Computational screening of crystals that contain manganese by maximum atomic spin moment

One at a time, 14 crystals that contain manganese are calculated with optB86b-vdW in VASP until one gives a maximum atomic spin moment of 1.4 μB within 0.1 μB.

From earlier calculations, the volume per atom of every candidate is already known and is given in the following table.

```
candidate      structure  volume per atom (Å³)
Mn2Co               Fmmm                10.745
MnFeNi6           P4/mmm                10.944
Mn3GaCo3Sn          P4mm                12.555
Mn2Ni             P4/nmm                10.557
MnPtSb      half-Heusler                19.752
MnFeNi2Ge2         P-3m1                12.193
MnPd           CsCl type                14.760
Mn2CoPt           P4/mmm                11.868
MnCo           CsCl type                11.283
MgMnBi      half-Heusler                23.179
Mn3GaCo3Pb          P4mm                13.306
Mn3GaCo3Ge          P4mm                11.669
MnFePd6           P4/mmm                14.451
MnFe           CsCl type                10.838
```

Earlier results for crystals that contain manganese indicate that those with a larger volume per atom mostly have a larger maximum atomic spin moment, which is used to guide the search.

Starting with MnPtSb yields 3.8 μB.

A smaller volume per atom is needed, and Mn2Co (10.745 Å³) is calculated next, returning 1.5 μB.

Matching the target of 1.4 μB, this crystal is the one sought, found after two runs.